The goal is the biaxial strain in the (001) plane that brings the volume per atom of TiMo2SnS8 (C2/m) to 20.606 Å³, with a tolerance of 0.040 Å³. The runs use PBE in VASP 6.6.1. The search is limited to the settings -0.8, 0, +0.8 and +1.6 %.

We start at +0.8 % and obtain 21.112 Å³. The current result is too high, and stretching a crystal usually gives it more volume. The next run therefore uses 0 % and yields 20.860 Å³. A linear estimate from the last two runs puts the target near -0.81 %. We run at -0.8 %, the closest available setting, and obtain 20.610 Å³. This value falls within the tolerance, and the search concludes.

The following table collects every run from this report in the order of execution.

| strain (%) | volume per atom (Å³) |
|---|---|
| 0.8 | 21.112 |
| 0 | 20.860 |
| -0.8 | 20.610 |